Let us ask at what biaxial strain in the (0001) plane the mean nearest-neighbour distance of HfNbO4 (R-3m) equals 2.1330 Å, allowing a tolerance of 0.0020 Å. The answer comes from calculations with PBEsol, made in Quantum ESPRESSO 7.5. Calculations are available only at the following settings: -3, -2, -1 and 0 %.

The search starts at 0 %, where the calculation gives 2.1527 Å.

The value so far is too high. Since stretching a crystal usually moves its atoms apart, the next setting lies on the side that corrects this, and it is -2 %. It gives 2.1319 Å.

That is within the tolerance, and the search stops here.

An interpolation between the runs places the exact value of 2.1330 Å at about -1.89 %.